For AuSn4 (Ccce), the task is to tune the biaxial strain in the (001) plane until the volume per atom is 26.43 Å³, within 0.02 Å³. Each setting is calculated with MACE-MPA-0 in MACE 0.3.16. We can run the calculation at -0.5, 0, +0.5 and +1 %, but not at settings between these values.

Our first calculation was done at 0 %. It gives 26.20 Å³. Our current value was too low. Physics helps here: stretching a crystal usually gives it more volume. That fixes the side of the next setting, +1 %, and the run there gave 26.43 Å³. This lies close enough to the target value of 26.43 Å³, so no further runs are needed.